We want to know at which strain along [110] under uniaxial stress the volume per atom of Rh (fcc) comes to 13.584 Å³, give or take 0.010 Å³. The calculations were done with PBEsol in SIESTA. Keep in mind that we can run it at -1, 0, +1 and +2 %, and at no other setting.

The first run, at +2 %, gave 13.721 Å³.

The value so far is too high. Since stretching a crystal usually gives it more volume, the next setting belongs on the side that corrects this, so I tried +1 %, which gives 13.652 Å³.

Going by a straight line through the last two points, the target should be reached near 0.0 %. The nearest available setting, 0 %, gave 13.583 Å³.

This result is close enough to 13.584 Å³, so no further runs are needed. The search took three runs in total.